Search for the strain along the line at right angles to a shortest lattice vector under uniaxial stress that gives InS (single layer) a target electron affinity

The search concerns InS (single layer): which strain along the line at right angles to a shortest lattice vector under uniaxial stress gives an electron affinity of 4.430 eV, within 0.006 eV? It is carried out with r2SCAN+D4 in VASP. The geometries used here come from an earlier relaxation with PBE. Only the settings -1.6, -0.8, 0, +0.8 and +1.6 % can be used for runs.

A first run at 0 % gives 4.489 eV.

This lies above the target. For a second point, the run at +0.8 % gives 4.522 eV.

The last two runs, joined by a straight line, point to about −1.43 %. At −1.6 %, the nearest available, 4.431 eV is obtained.

The target of 4.430 eV is met within the tolerance. The search is complete after three runs.